The task was to determine the pressure that brings the minimum direct gap of Ba3ZrTi2O9 (Pmm2) to 3.955 eV within 0.009 eV. I used HSEsol in VASP for this. Before these calculations, the structures were relaxed with PBEsol. Please keep in mind that the runs are restricted to 0, 2.5, 5 and 10 GPa.

The first run, at 2.5 GPa, gave 3.926 eV. This value is too low. As one run does not show which way to go, I tried 5 GPa next, which gave 3.901 eV. A linear estimate from the last two runs places the target at about -0.4 GPa. I ran the nearest available setting, 0 GPa, and obtained 3.949 eV. As this is within the tolerance, no further runs were needed. The search took three runs in total.